**Searching crystals that contain oxygen for a target effective electron mass**

Which of 15 crystals that contain oxygen has an effective electron mass of 1.089 mₑ, within 0.090 mₑ? We calculate effective electron mass for one candidate at a time, at the PBEsol level with GPAW. The table below lists the band gap of each candidate, known from earlier calculations.

| candidate | structure | band gap (eV) |
|---|---|---|
| AlIn3Cd2O8 | R-3m | 1.152 |
| LaLuO3 | P2_1/m | 3.857 |
| TiGe2SnO6 | P4mm | 1.089 |
| Mg4ZrSnO8 | F-43m | 2.635 |
| MgZn5O6 | C2 | 1.004 |
| Sc2SnPbO6 | Pmm2 | 0.935 |
| HfSi2PbO8 | Imm2 | 1.452 |
| Hf2TiSnO8 | P3m1 | 3.814 |
| ZnO | wurtzite | 0.694 |
| TiSiO4 | P6_3mc | 4.099 |
| Si3CO8 | P3m1 | 5.102 |
| Rb2PNO6 | Pm | 3.011 |
| NaAuO | Cmme | 1.634 |
| Ba2HfTiO6 | Amm2 | 2.812 |
| NaPb2BiO6 | P4mm | 0.346 |

Earlier results for crystals that contain oxygen indicate that those with a larger band gap mostly have a larger effective electron mass, which is used to guide the search. The calculation for Hf2TiSnO8 comes first and returns 1.251 mₑ. Since the value is too high, Rb2PNO6 is tried next, having a smaller band gap of 3.011 eV. It yields 1.149 mₑ. With a result of 1.149 mₑ, Rb2PNO6 reaches the target of 1.089 mₑ in two runs.